Finding the strain along [100] under uniaxial stress that gives Ni2Pd2SiGe3 (Pm) a chosen mean nearest-neighbour distance

Using the unnamed code with PBEsol, we search for the strain along [100] under uniaxial stress at which the mean nearest-neighbour distance of Ni2Pd2SiGe3 (Pm) equals 2.3745 Å within 0.0009 Å. Calculations are possible at -1.5, 0, +1.5 and +3 %, but not at any setting in between.

At +3 %, the first calculation gives 2.3811 Å. The current value is too high, and stretching a crystal usually moves its atoms apart. This points towards +1.5 %, where the result is 2.3772 Å.

From a straight line through the two most recent points, the target lies near +0.5 %. At 0 %, the nearest available setting, the result is 2.3729 Å. Between 0 % and +1.5 % the result passes through 2.3745 Å, but neither setting gives a value within the tolerance. The nearer one is 0 %, with 2.3729 Å. On a straight line between the two results, the target would sit at approximately +0.6 %.

The table below lists every run described above, in the order in which they were carried out.

```
strain (%)  mean nearest-neighbour distance (Å)
3                                        2.3811
1.5                                      2.3772
0                                        2.3729
```